The question to be answered is which of 14 crystals with the cubic perovskite structure has a density of 5.10 g/cm³, within 0.10 g/cm³. The density is calculated for one candidate at a time with PBEsol in VASP 6.6.1. The following table gives the known mean atomic mass of every candidate.

| candidate | mean atomic mass (u) |
|---|---|
| RbMnF3 | 39.5 |
| SmVO3 | 49.9 |
| TlPbBr3 | 130.3 |
| ScAgO3 | 40.2 |
| BaMoO3 | 56.3 |
| TiPbS3 | 70.2 |
| CaZrO3 | 35.9 |
| BaSnO3 | 60.8 |
| LaNiO3 | 49.1 |
| NdGaO3 | 52.4 |
| RbCuF3 | 41.2 |
| NaHgH3 | 45.3 |
| RbWO3 | 63.5 |
| BaZrO3 | 55.3 |

The selection is guided by earlier results for crystals with the cubic perovskite structure, in which a higher mean atomic mass mostly accompanies a higher density.

1. The first candidate chosen is TlPbBr3. Its density is calculated as 5.48 g/cm³.
2. Since the result exceeds the target, the next candidate should have a lower mean atomic mass. TiPbS3 is chosen (70.2 u), and 5.61 g/cm³ is obtained.
3. The rule of thumb is not followed by TiPbS3, whose result lies further from the target. Factors other than the mean atomic mass must therefore play a part, and the search is continued. A value above the target calls for a crystal with a lower mean atomic mass. The choice falls on BaSnO3 (60.8 u), which yields 7.19 g/cm³.
4. The result for BaSnO3 has moved away from the target, contrary to the rule of thumb, so the mean atomic mass is evidently not all that matters. The search is nevertheless continued. Since the result exceeds the target, the next candidate should have a lower mean atomic mass. CaZrO3 is chosen (35.9 u), and 4.32 g/cm³ is obtained.
5. From a linear estimate based on the last two results, the target should be met at a mean atomic mass near 42.7 u. The closest candidate left is RbCuF3, with 41.2 u, for which 5.12 g/cm³ is obtained.

This result is within the tolerance of the target, so the search among the crystals is complete.